Finding the strain along [001] under uniaxial stress that gives HfPtSi (Pnma) the wanted uniaxial stress

At what strain along [001] under uniaxial stress does HfPtSi (Pnma) reach a uniaxial stress of −5.380 GPa, within 0.900 GPa? To find out, I run calculations with PET-OMat-S+D3(BJ) in UPET. The calculations can be set up at -3, -1.5, +1.5 and +3 %, and at no other settings.

I start at +1.5 %, which gives 4.251 GPa. So far the result is too high. It is known that more stretching needs more tensile stress. That points to −1.5 % as the next setting, and it gives −4.765 GPa. This lies within the tolerance of the target, so the search ends here.